Exercise: find the thickness of a film with (11-20) faces for which the surface energy of InCuAgPd (P3m1) equals 0.597 J/m² to within 0.004 J/m². We use PET-OMat-S, as implemented in UPET 0.3.1. Runs are possible only at the settings 4.6, 6.1, 7.6 and 9.1 Å.

We begin at 6.1 Å. The result is 0.690 J/m².

The result is above the target. To learn which way the value moves, we run at 4.6 Å. This gives 0.809 J/m².

The direction was wrong. We switch to the other side and try 7.6 Å. This gives 0.609 J/m².

The value moved toward the target without reaching it. So we go further, to 9.1 Å. The result is 0.599 J/m².

The tolerance is met. The search took four runs.